This search looks for the biaxial strain in the (001) plane that brings the mean nearest-neighbour distance of MnCoTe2S2 (Pm) to 2.3872 Å within 0.0010 Å. All runs use PET-OMat-S in UPET. The available settings are 0, +1.2, +2.4 and +3.6 %, and runs at settings in between are not possible.

A first run at +2.4 % comes out at 2.3801 Å.

Our value at this stage is too low, and stretching a crystal usually moves its atoms apart. The next setting is therefore +3.6 %, with a result of 2.3870 Å. That is close enough to 2.3872 Å, and the search stops after two runs.